This section reports on a search for the strain along [1-100] under uniaxial stress at which KHgSb (P6_3/mmc) attains a mean nearest-neighbour distance of 3.0741 Å, with a tolerance of 0.0030 Å. All runs use PET-OMAD-S in UPET. The runs are restricted to -4.5, -3, -1.5 and 0 %, and no other settings are available.

The initial run was made at 0 % and produced 3.0978 Å. The value obtained so far is too high. Since stretching a crystal usually moves its atoms apart, the next run was made at -1.5 %, which gives 3.0736 Å. This value agrees with the target of 3.0741 Å within the tolerance, and the search ends here. Between the runs, an interpolation places the exact value of 3.0741 Å at about -1.47 %.